The target is a minimum direct gap of 8.996 eV, with a tolerance of 0.200 eV, and the candidates are 8 crystals of space group R-3. Their minimum direct gap is calculated individually with TASK in VASP. The structures used here are those obtained earlier by relaxation with HSE06.

Known values of the mean atomic mass for the candidates are as follows.

```
candidate  mean atomic mass (u)
MgGeSe3                      67
MgGeO3                       29
MgGeS3                       39
KTaO3                        54
MgSiO3                       20
Te                          128
MgNiO3                       26
Ba2LaTaO6                    69
```

For crystals of space group R-3, previous calculations indicate that the minimum direct gap is mostly smaller where the mean atomic mass is higher. The candidates are selected on this basis.

Starting with MgNiO3, one obtains 1.704 eV. Being below the target, the result points to a crystal with a lower mean atomic mass. For MgSiO3, with 20 u, the calculation gives 8.984 eV. Since this crystal matches the target of 8.996 eV, the search concludes with it.